### Selecting from crystals of space group R-3m that contain bromine by elastic constant C33

Among 8 crystals of space group R-3m that contain bromine, the search looks for an elastic constant C33 of 25 GPa, within 2 GPa. Each candidate is calculated in turn with PET-MAD-S 1.6+D3(BJ) in UPET.

For each candidate, the volume per atom from earlier calculations is as follows.

| candidate | volume per atom (Å³) |
|---|---|
| CdPtBr6 | 35.466 |
| LiSbBr4 | 26.438 |
| LiBiBr4 | 27.749 |
| LiLaBr4 | 27.654 |
| LiAsBr4 | 23.927 |
| KLaBr4 | 34.580 |
| MgBr2 | 26.475 |
| Li5Br2Cl3 | 17.703 |

Guide for crystals of space group R-3m that contain bromine, from earlier results: a larger volume per atom mostly comes with a lower elastic constant C33. First: LiAsBr4, with an elastic constant C33 of 75 GPa. Too high, so next is KLaBr4, with its larger volume per atom (34.580 Å³). It comes out at 24 GPa. That matches the target of 25 GPa, so this is the crystal sought. The search ends after two runs.